### Determination of the strain along a shortest lattice vector under uniaxial stress that yields a prescribed ionisation energy in NaSbTeSe (single layer)

A sequence of runs with rev-vdW-DF2 in VASP is carried out to identify the strain along a shortest lattice vector under uniaxial stress at which the ionisation energy of NaSbTeSe (single layer) equals 4.96 eV within 0.02 eV. The settings considered here are restricted to -2.4, -1.2, 0, +1.2 and +2.4 %.

Starting at −2.4 %, the calculation gives 4.76 eV. The first calculation used the setting at one end of the range and gave a value below the target. The search was accordingly restricted to the remaining side, where −1.2 % yielded 4.86 eV. A straight line through the last two runs reaches the target at about 0.0 %. The nearest available setting, 0 %, gives 4.97 eV. This lies within the tolerance, and the search was concluded after three runs.